Here the task is to find, among 16 crystals that contain aluminium, a crystal whose mean nearest-neighbour distance is 2.5304 Å, with a tolerance of 0.0300 Å. Each candidate is calculated separately with PET-OMAD-S, running UPET. The following table gives the mean atomic mass of the candidates, which is known beforehand.

\begin{tabular}{lr}
\hline
candidate & mean atomic mass (u) \\
\hline
AlGaCdTe4 (I-4) & 103 \\
AlGa3AsP3 (Cm) & 50 \\
Al2GaB5N8 (Pm) & 18 \\
AlGa4InAs6 (Cm) & 73 \\
Al3Ga3SbN5 (Cm) & 40 \\
YAlIn2N4 (P3m1) & 50 \\
Al2Ga2In4Sb5As3 (Pm) & 93 \\
YAl2GaN4 (Cmmm) & 34 \\
VAlRe2 (F-43m) & 113 \\
AlGaIn4As5P (Cm) & 80 \\
Ti4AlGaC2 (P-6m2) & 39 \\
AlW3C2 (P6\_3/mmc) & 100 \\
LaAlGe (I4\_1md) & 80 \\
TiAl2Ru3 (P4/mmm) & 68 \\
AlGa3In2As6 (Cm) & 76 \\
Al2Ga2Sb3As (R3m) & 79 \\
\hline
\end{tabular}

For crystals that contain aluminium, I know from earlier results that the mean nearest-neighbour distance mostly rises with the mean atomic mass. Where I need a larger mean nearest-neighbour distance, I pick a candidate whose mean atomic mass is higher.

My first choice is YAlIn2N4, with a result of 2.0664 Å.

That is too low, so I turn to a crystal with a higher mean atomic mass: Al2Ga2In4Sb5As3, at 93 u. It gives 2.6088 Å.

That is too high, so I turn to a crystal with a lower mean atomic mass: AlGaIn4As5P, at 80 u. It gives 2.5237 Å.

This is close enough to the target of 2.5304 Å, so I stop here with this crystal after three runs.